### Finding a suitable Young's modulus among crystals of two elements

I wanted to find out which of 11 crystals of two elements had a Young's modulus of 285.9 GPa, within 8.0 GPa. The candidates were calculated one at a time with PET-OMat-S in UPET 0.3.1. Earlier calculations had given the volume per atom for each candidate, as shown in the following table.

| candidate | volume per atom (Å³) |
|---|---|
| In2S3 (R-3c) | 22.9 |
| Pt3Sn (Cu3Au type) | 16.7 |
| CuAg3 (I4/mmm) | 16.4 |
| Al7Ag (Fm-3m) | 16.6 |
| CaGe2 (CdI2 type) | 23.7 |
| Ag5Au4 (I4/mmm) | 17.8 |
| FePd9 (P-6m2) | 15.1 |
| Ni3Pd (Pmmn) | 12.0 |
| BaB6 (Pm-3m) | 11.2 |
| SiGe7 (P-43m) | 23.4 |
| TaPt5 (C2/m) | 15.8 |

Earlier results for crystals of two elements showed that those with a larger volume per atom mostly had a lower Young's modulus, and this was used to guide the choice of candidates.

The search began with In2S3. Its Young's modulus came out as 59.5 GPa.

Because the result was too low, the search turned to a smaller volume per atom. Ni3Pd, with a volume per atom of 12.0 Å³, gave 158.9 GPa.

The value was too low. The next candidate therefore had a smaller volume per atom: BaB6, with 11.2 Å³, which gave 284.0 GPa.

The result was within the tolerance, so this crystal was the one looked for.